At what biaxial strain in the (001) plane does ScNbO4 (P2/c) attain a density of 4.89 g/cm³, to within 0.01 g/cm³? Calculations with PBEsol in CP2K are used to answer this. Calculations are available only at the following settings: -2, -1, 0, +1 and +2 %.

Starting at 0 %, one obtains 4.83 g/cm³. So far the value is too low. It is known that stretching a crystal usually lowers its density. The search therefore moves to −2 %, and the result is 4.95 g/cm³.

A linear estimate from the last two runs places the target near −1.0 %. The closest setting available is −1 %, which yields 4.89 g/cm³. With this result inside the tolerance, the search is complete after three runs.